The density of La3ScO6 (R-3) was calculated with UPET at the PET-OMAD-S level for several values of the biaxial strain in the (11-20) plane, until a value of 5.745 g/cm³ was reached within 0.004 g/cm³. The available settings are restricted to -1.5, -1, -0.5 and 0 %.

At 0 %, a value of 5.720 g/cm³ was obtained. The value obtained so far was too low. Since stretching a crystal usually lowers its density, the search moved to -1 %, which gave 5.772 g/cm³.

The target is reached at about -0.48 % according to a straight line through the last two results. At -0.5 %, the closest available setting, 5.746 g/cm³ was found. This is within the tolerance, and the search was therefore ended.

The table below gives all of the preceding runs, arranged in the order of their execution.

| strain (%) | density (g/cm³) |
|---|---|
| 0 | 5.720 |
| -1 | 5.772 |
| -0.5 | 5.746 |